### Finding the biaxial strain in the (0001) plane that gives Ga8Se5S3 (P3m1) a chosen mean nearest-neighbour distance

This section finds the biaxial strain in the (0001) plane at which Ga8Se5S3 (P3m1) has a mean nearest-neighbour distance of 2.400 Å, within 0.003 Å. The runs use PBE+D3(BJ) in the unnamed code. The available runs are limited to -4.5, -3, -1.5 and 0 %.

Starting at 0 %, the value is 2.421 Å. The result so far is too high. Since stretching a crystal usually moves its atoms apart, the next setting is -1.5 %. It gives 2.409 Å. A straight line through the last two runs reaches the target at about -2.6 %. The nearest setting available is -3 %. It gives 2.395 Å. No setting meets the target of 2.400 Å. It lies between the results for -3 % and -1.5 %, which are neighbours. Both miss the tolerance. The nearest result is 2.395 Å, from -3 %. Linear interpolation puts the target at about -2.5 %.